This search aimed to find the biaxial strain in the (0001) plane that brings the minimum direct gap of WMoSeS3 (P3m1) to 0.94 eV, within 0.02 eV. All runs used PBE+D3(BJ) in VASP 6.6.1. The possible settings were -1.6, -0.8, 0, +0.8 and +1.6 %, and runs were restricted to these.

At 0 %, the first calculation gave 1.13 eV. Too high. With only one point the direction was unclear, so we ran a second calculation at +0.8 %, which gave 1.04 eV. A straight line through the last two runs reached the target at about +1.69 %. The nearest available setting was +1.6 %, which gave 0.94 eV. With that, the target was met and the search was closed.